We want the share of Rb replaced by Cs at which the lattice parameter c of RbAsO2 (Pbcm) reaches 5.6605 Å, within 0.0060 Å. PBE+D3(BJ) calculations in SIESTA answer this. The runs exist for 0, 25, 50, 75 and 100 %, and for no other settings.

At 100 % the calculation gives 5.7092 Å. The first run used a setting at one end of the range and gave a value that is too high. Only settings on one side remain. The next run therefore uses 75 %, which gives 5.6826 Å. The last two runs give a linear estimate of about 54 %. We choose 50 %, the closest setting, and find 5.6575 Å. This lies within the tolerance of the target, so the search ends.